Which pressure gives Ir (fcc) the wanted density

Which pressure puts the density of Ir (fcc) at 21.079 g/cm³, allowing 0.020 g/cm³ either way? Runs with GFN1-xTB in tblite provide the answer. The calculations could be run only at 0, 1.5, 3 and 4.5 GPa.

At 0 GPa, the first calculation yields 20.934 g/cm³. A known effect guides the next step: pressure raises the density. The value so far is too low. So the search moves to 3 GPa. That run gives 21.222 g/cm³. By a linear estimate, the target lies near 1.5 GPa. The next run uses the closest setting, 1.5 GPa. It returns 21.080 g/cm³. That counts as a match for 21.079 g/cm³. The search stops after three runs.